## Crystals of four elements: selection by density

This search covers 10 crystals of four elements. The target is a density of 8.51 g/cm³, within 0.30 g/cm³, calculated with PET-OMat-S in UPET 0.3.1 for one candidate at a time. The mean atomic mass is already known for each candidate and is listed below.

```json
[
  {"candidate": "MgTiIn2S6 (R3)", "mean atomic mass (u)": 49.42},
  {"candidate": "YSc4AlN6 (P4mm)", "mean atomic mass (u)": 31.65},
  {"candidate": "Ba2ZrPbO6 (P4/mmm)", "mean atomic mass (u)": 66.91},
  {"candidate": "Y2TiCuO6 (P2_1/m)", "mean atomic mass (u)": 38.52},
  {"candidate": "Ca4LiGaAs4 (Cm)", "mean atomic mass (u)": 53.67},
  {"candidate": "NiAgAu2Sn2 (Cmcm)", "mean atomic mass (u)": 132.99},
  {"candidate": "HfTiPb2S6 (Amm2)", "mean atomic mass (u)": 83.31},
  {"candidate": "Sc2CoSiAs4 (P-6m2)", "mean atomic mass (u)": 59.58},
  {"candidate": "Na2PC2N (Pmm2)", "mean atomic mass (u)": 19.16},
  {"candidate": "NiPtRu6Si4 (Pm)", "mean atomic mass (u)": 81.04}
]
```

Within crystals of four elements, earlier data show that crystals with a higher mean atomic mass mostly also have a higher density. This is used to direct the search.

1. The first candidate is NiAgAu2Sn2, whose density comes out as 11.06 g/cm³.
2. The value lies above the target. The next candidate has a lower mean atomic mass: NiPtRu6Si4, at 81.04 u, which gives 10.22 g/cm³.
3. This is too high, so a crystal with a lower mean atomic mass is taken next: Sc2CoSiAs4, whose mean atomic mass is 59.58 u. It gives 4.16 g/cm³.
4. From a straight line through the last two points, a mean atomic mass of about 74.98 u is expected to meet the target. Ba2ZrPbO6 comes closest at 66.91 u and gives 7.05 g/cm³.

The search ends here without a match. On the results so far and the rule guiding the search, the sought crystal should have a mean atomic mass between 66.91 u and 81.04 u, but none of the untried candidates falls in that range. The nearest result was that of Ba2ZrPbO6, at 7.05 g/cm³.